### Finding the pressure that gives Pd4SiGe3 (P2_1/m) a target lattice parameter c

The aim of this search is to find the pressure at which the lattice parameter c of Pd4SiGe3 (P2_1/m) reaches 12.3286 Å, within 0.0100 Å. Each run is an r2SCAN calculation in the unnamed code. The set of settings for which runs can be carried out is fixed to 0, 3, 6, 9 and 12 GPa.

At 0 GPa, the first calculation gives 12.5160 Å.

Because pressure usually shortens the lattice parameters, and the value so far is too high, the workflow moves to 6 GPa. This run gives 12.3809 Å.

A linear estimate from the last two results places the target near 8.3 GPa. The next run is therefore at 9 GPa, the closest setting available, and it gives 12.3275 Å.

This value matches 12.3286 Å within the tolerance, which ends the search.